# Searching crystals of space group C2 that contain selenium for a target band gap

Here I try to find, out of 16 crystals of space group C2 that contain selenium, one whose band gap is 0.4 eV within 0.1 eV. Each candidate is calculated separately with HSE06 in VASP. All structures come from an earlier relaxation with r2SCAN.

Each candidate's mean atomic mass is known beforehand and appears below.

```
candidate	mean atomic mass (u)
Na2Al2SeS3	34
Cd4Hg2Te4SeS	123
TiZnCu2Se2S2	58
Al3GaCd2Se8	72
MgZn3Te2Se2	79
Zr3HfSe2S6	67
Cd2SeS	84
In2CuAgTe2Se2	102
AlAgSiTe2Se2	82
CdAg2SnTe2Se2	108
Zr3HfSe7S	86
Cu2Ag4AsPSe8	81
Cd2Hg3Te4Se	142
In2CdSe2S2	81
AlGa2Ag3Se6	80
Cu2B2SeS3	40
```

My choice was guided by earlier results for crystals of space group C2 that contain selenium. In these, a higher mean atomic mass mostly comes with a smaller band gap. The first candidate is TiZnCu2Se2S2, with a band gap of 1.5 eV. That is too high, so I take a crystal with a higher mean atomic mass next: Zr3HfSe7S, with 86 u. It gives 0.9 eV. Drawing a straight line through the last two results, I expect the target at a mean atomic mass of about 109 u. CdAg2SnTe2Se2, with 108 u, is nearest and gives 0.8 eV. The result is too high. I move to a higher mean atomic mass and try Cd4Hg2Te4SeS (123 u), which gives 0.8 eV. Since the value is above the target, I choose Cd2Hg3Te4Se, whose mean atomic mass is higher at 142 u. Its result is 0.4 eV. So this crystal is the one I was looking for, found after five runs.